**Setting the density of Mg2ZnCdO4 (P4/mmm) by means of biaxial strain in the (100) plane**

The target is a density of 5.497 g/cm³ for Mg2ZnCdO4 (P4/mmm), with a tolerance of 0.005 g/cm³. The setting varied is the biaxial strain in the (100) plane. Each run uses PW91 in SIESTA. Calculations are available only at -1.5, -1, -0.5 and 0 %.

Run 1 is at 0 % and gives 5.428 g/cm³. A result that is too low calls for a change of setting. The change is chosen because stretching a crystal usually lowers its density. −0.5 % is taken next. It yields 5.461 g/cm³. A linear estimate from the last two runs puts the target near −1.05 %. The closest setting that can be used is −1 %. The run there gives 5.495 g/cm³. This is within the tolerance. The search ends here.